We want to find the strain along [001] under uniaxial stress at which MgMnGe (P4/nmm) has a mean nearest-neighbour distance of 2.5737 Å, within 0.0010 Å. To find it, we use calculations with PET-OMat-S, carried out in UPET. Calculations are available only at the following settings: -2.25, -1.5, -0.75 and 0 %.

The first run, at 0 %, gives 2.5823 Å. The value so far is too high. Since stretching a crystal usually moves its atoms apart, the next setting should lie on the side this indicates, so we try -1.5 %. It gives 2.5654 Å.

Taking the last two runs and joining them with a straight line, we expect the target at roughly -0.76 %. The closest available setting, -0.75 %, gives 2.5740 Å. This lies close enough to the target, and we stop here.